Calculations with r2SCAN in VASP 6.6.1 are used to determine the biaxial strain in the (100) plane at which the in-plane stress of KLiSnN2 (P-4m2) equals -0.91 GPa, within 0.10 GPa. Runs can be performed at -1, -0.5, +0.5 and +1 %, and at no other setting.

The first run, at +0.5 %, gives 0.64 GPa.

It is known that more stretching needs more tensile stress. As the value was too high, the search moved to -1 %, and the result was -1.30 GPa.

Linear estimation from the last two runs places the target near -0.70 %. The closest available setting, -0.5 %, gives -0.66 GPa.

The search ends without a match. The settings -1 % and -0.5 % are adjacent, and their results bracket the target of -0.91 GPa, yet both fall outside the tolerance. The closest result, -0.66 GPa, belongs to -0.5 %. A straight line between the two results meets the target at approximately -0.70 %.